**Tuning the bulk modulus of In2AsP (Pmn2_1) by share of In replaced by Ga**

This exercise finds the share of In replaced by Ga giving In2AsP (Pmn2_1) a bulk modulus of 60.69 GPa, within 0.50 GPa. All runs are PET-OMAD-S calculations in UPET. The calculations can be set up for the following settings and no others: 0, 25, 50, 75 and 100 %.

The search begins at 75 %, with a result of 68.14 GPa. Since the value is too high and the direction is unknown, we try 100 %. This gives 69.79 GPa.

The wrong direction was taken. On the other side, at 50 %, the result is 63.69 GPa. Fitting a straight line to the last two results puts the target near 25 %. The run at 25 %, the nearest setting, gives 60.65 GPa. This falls within the tolerance. The search is complete after four runs.